Search over 11 crystals of three elements for an elastic constant C44 of 113 GPa, within 4 GPa. One SevenNet-0 calculation per candidate, run in SevenNet. Known volumes per atom of the candidates, from earlier calculations:

| candidate | structure | volume per atom (Å³) |
|---|---|---|
| Hf3VC4 | Pm-3m | 11.8 |
| Zr2GeO6 | P-3m1 | 10.8 |
| ZrSiO4 | F-43m | 24.0 |
| Zr2Hf3N5 | R-3m | 11.9 |
| Mn3Ni2Pt3 | P4mm | 13.5 |
| TiTaMo | I4mm | 16.7 |
| Nb6GaPt | Pm-3 | 17.6 |
| HfGeO4 | P-42_1m | 11.2 |
| Co6Ag5Ru3 | P3m1 | 14.2 |
| TiTaW2 | P4mm | 16.5 |
| Al7As6P | R3m | 23.1 |

The choice of candidates follows a trend seen earlier for crystals of three elements. Those with a larger volume per atom mostly have a lower elastic constant C44. Mn3Ni2Pt3 is calculated first and gives 48 GPa. The result is too low. Moving to a smaller volume per atom, Zr2GeO6 at 10.8 Å³ gives 151 GPa. Drawing a straight line through the last two results gives about 11.8 Å³ for the volume per atom. Of those left, Hf3VC4 (11.8 Å³) is nearest: 112 GPa. This crystal is the one that was looked for, and the search ends.